### Volume per atom of Ni3Sn2S2 (R-3m) as a function of pressure

Target: volume per atom of Ni3Sn2S2 (R-3m) equal to 13.948 Å³ (tolerance 0.100 Å³). Varied: pressure. Method: PBEsol, VASP 6.6.1. Calculations are available only at 0, 5, 10, 15 and 20 GPa.

The search starts at 0 GPa, which gives 15.797 Å³. Value so far: too high. Physically, pressure lowers the volume per atom. The search therefore moves to 10 GPa, with the result 14.436 Å³. A linear estimate based on the last two runs gives 13.6 GPa. The closest available setting is 15 GPa. It yields 13.974 Å³. This is within the tolerance, and the search ends.